At which biaxial strain in the (110) plane does AlN (rock salt) attain a maximum zone-centre phonon frequency without LO shift of 398.72 cm⁻¹, within 20.00 cm⁻¹? The question was addressed by a series of CHGNet 0.3.0 calculations in the chgnet package. Runs can be carried out at -4.5, -3, -1.5 and 0 % and at no other settings.

Starting at 0 % gave 286.91 cm⁻¹. The first run was made at the extreme end of the available settings, and its result was too low. Only settings on one side therefore remain, and −1.5 % was taken next. It gave 408.25 cm⁻¹. This is within the tolerance of the target, and the search was ended after two runs.